Calculations with WC in FLEUR, one candidate at a time, are used to find which of 11 crystals of space group C2/m has a Fermi velocity of 12.78 ×10⁵ m/s, allowing 0.40 ×10⁵ m/s. The crystal structures used here had previously been brought to equilibrium with PBEsol.

For every candidate, the mean atomic mass is known in advance and given in the following table.

```json
[
  {"candidate": "LiNiO2", "mean atomic mass (u)": 24.4},
  {"candidate": "NiCu", "mean atomic mass (u)": 61.1},
  {"candidate": "In3Sn", "mean atomic mass (u)": 115.8},
  {"candidate": "CoCuAu2", "mean atomic mass (u)": 129.1},
  {"candidate": "GaIn", "mean atomic mass (u)": 92.3},
  {"candidate": "Au", "mean atomic mass (u)": 197.0},
  {"candidate": "NiCu3", "mean atomic mass (u)": 62.3},
  {"candidate": "FeNi3", "mean atomic mass (u)": 58.0},
  {"candidate": "FeCo2Pd", "mean atomic mass (u)": 70.0},
  {"candidate": "Co2NiPt", "mean atomic mass (u)": 92.9},
  {"candidate": "Hg3Sn", "mean atomic mass (u)": 180.1}
]
```

Among crystals of space group C2/m, the mean atomic mass and the Fermi velocity tend to rise together in earlier results, so a higher mean atomic mass points to a higher Fermi velocity. This helps decide where to look. The search starts with NiCu3, which gives 5.06 ×10⁵ m/s. Since the value is below the target, the search moves to a crystal with a higher mean atomic mass, namely Hg3Sn (180.1 u), which gives 10.64 ×10⁵ m/s. The value lies below the target. A higher mean atomic mass is needed, and Au, with 197.0 u, gives 12.57 ×10⁵ m/s. This is within the tolerance of the target value, so this crystal is the answer.